One of 9 crystals that contain cadmium with a formation energy of -0.267 eV/atom, within a tolerance of 0.060 eV/atom, is sought. The candidates are calculated in turn with PBE+D3, using CP2K.

The table below lists the known mean atomic mass of each candidate.

| candidate | structure | mean atomic mass (u) |
|---|---|---|
| AlCd | R-3m | 70 |
| ZnCdSn2O4 | I4mm | 60 |
| ZnCdSn2O6 | Cm | 51 |
| ZnCd4Se5 | Imm2 | 91 |
| BaSrCd2 | Heusler | 112 |
| Cd3P2 | Pn-3m | 80 |
| BaCd3O4 | Pm-3m | 67 |
| ZnCdSn2O6 | R3 | 51 |
| HgCdTe2 | P3m1 | 142 |

In earlier results for crystals that contain cadmium, the formation energy mostly rises with the mean atomic mass, a higher mean atomic mass going with a higher formation energy. This trend guides the selection.

1. The first candidate is ZnCdSn2O4, for which a formation energy of -1.050 eV/atom is obtained.
2. A crystal with a higher mean atomic mass is needed because the last value is too low. The choice falls on ZnCd4Se5 (mean atomic mass 91 u), which gives -0.656 eV/atom.
3. A straight line through the last two points meets the target at a mean atomic mass of about 122 u. The candidate nearest to this among those left is BaSrCd2 (112 u), which gives -0.305 eV/atom.

Since this value lies within the tolerance, the crystal is identified as the one that was sought, three runs having been made in all.